**Screening crystals of space group I2_12_12_1 by volume per atom**

Using PET-OMat-S in UPET 0.3.1, we calculate the volume per atom of 12 crystals of space group I2_12_12_1 one at a time until one comes to 13.681 Å³, within 0.600 Å³. The table below lists the known mean atomic mass of each candidate.

```
candidate,mean atomic mass (u)
GeSn2Pb,129.3
SiGe,50.4
ZnGeAsP,61.0
SiSn,73.4
MgZnC2N4,21.2
AlGaPN,35.4
MgSnSbP,73.9
Si2GeC,35.2
ZnCdSeS,72.2
AlGa3As2P2,56.0
MgSiSbAs,62.3
GaInAsP,72.6
```

Within crystals of space group I2_12_12_1, earlier results show the mean atomic masses and volumes per atom mostly rising together, with a higher mean atomic mass usually meaning a larger volume per atom. This is what guides our choice. SiSn goes first, with a volume per atom of 27.553 Å³. To bring the result down, we choose MgZnC2N4, whose mean atomic mass is lower at 21.2 u. The calculation gives 13.967 Å³. Its value matches the target of 13.681 Å³ within the tolerance, so this is the crystal the search was meant to find.